# Finding the biaxial strain in the (0001) plane that gives SiC (P6_3mc) a chosen minimum direct gap

The minimum direct gap of SiC (P6_3mc) should come to 3.315 eV, within 0.005 eV. The question is which biaxial strain in the (0001) plane achieves this. Runs with revPBE in GPAW 26.7.0 are used to find out. Settings are fixed in advance. They are -2.4, -1.6, -0.8 and 0 %, and runs are possible at these only.

At 0 %, the first calculation gives 3.340 eV. Run one sat at the edge of the available settings. It came out too high. The remaining candidates all lie on one side. Next is −0.8 %. Its value is 3.313 eV. The target is met. The search ends here, after two runs. Interpolated between the runs, the value would be exactly 3.315 eV at about −0.741 %.